One candidate at a time, MACE-MPA-0 calculations in MACE 0.3.16 give the substitution energy of 11 yttrium-doped crystals, until one reaches 0.530 eV within 0.080 eV. The table lists the change in volume per atom of the candidates, taken from earlier calculations.

| candidate | crystal structure | defect | change in volume (%) |
|---|---|---|---|
| LuPO4 | I4_1/amd | Y-doped, cell of 36 atoms | 1.0 |
| ThSbTe | P4/nmm | Y-doped, cell of 24 atoms | −0.4 |
| HfO2 | P4_2/nmc | Y-doped, cell of 24 atoms | 3.1 |
| HfC | rock salt | Y-doped, cell of 32 atoms | 1.7 |
| Li | bcc | Y-doped, cell of 54 atoms | 1.0 |
| BaH2 | Pnma | Y-doped, cell of 24 atoms | −4.8 |
| ScAl2InO6 | R3 | Y-doped, cell of 40 atoms | 0.7 |
| La4Bi3 | I-43d | Y-doped, cell of 28 atoms | −0.9 |
| HfNb3C4 | R-3m | Y-doped, cell of 32 atoms | 1.4 |
| Sc3Al2N5 | C2/m | Y-doped, cell of 30 atoms | 2.0 |
| LaBi2 | Cmce | Y-doped, cell of 24 atoms | −1.0 |

The choice is guided by earlier results for yttrium-doped crystals: where the change in volume per atom is larger, the substitution energy is mostly higher as well.

Y-doped BaH2 comes first and gives 0.387 eV.

This is too low, so a crystal with a larger change in volume per atom is next: Y-doped LaBi2, at −1.0 %. It gives 0.540 eV.

This lies within tolerance, so this crystal is the one sought.